Effect of pressure on the change in volume per atom of MgZnO2 (R3m)

The question is which pressure brings the change in volume per atom of MgZnO2 (R3m) to −5.1 %, within 0.2 %. It is answered with rigid-ion Morse in LAMMPS 22 Jul 2025. Values are available at 2, 4, 6 and 8 GPa. Other settings have no entries.

The first run, at 2 GPa, gives −1.4 %. The first run used a setting at one end of the range. Its result was too high. Only settings on one side are left. The next run uses 6 GPa and gives −3.9 %.

A linear estimate from the last two runs gives about 7.9 GPa. We run at the nearest setting, 8 GPa, and get −5.0 %. This matches the target of −5.1 % within the tolerance. The search stops after three runs.

The runs are listed here in the order they were made.

```
pressure (GPa),change in volume (%)
2,-1.4
6,-3.9
8,-5.0
```